Problem: for SnS2 (CdI2 type), which strain along [1-100] under uniaxial stress brings the minimum direct gap to 1.536 eV within 0.010 eV? Each trial is a PBEsol+D3 calculation in SIESTA. The available settings are limited to -2.25, -1.5, -0.75 and 0 %.

Run 1, at 0 %, gives 1.300 eV. An end setting was used first and its value is too low. Only one side is left to search, and -0.75 % comes next, with 1.387 eV. A straight line through the last two runs reaches the target at about -2.03 %. The nearest available setting is -2.25 %, which gives 1.531 eV. This is within the tolerance, and the search stops here, after three runs.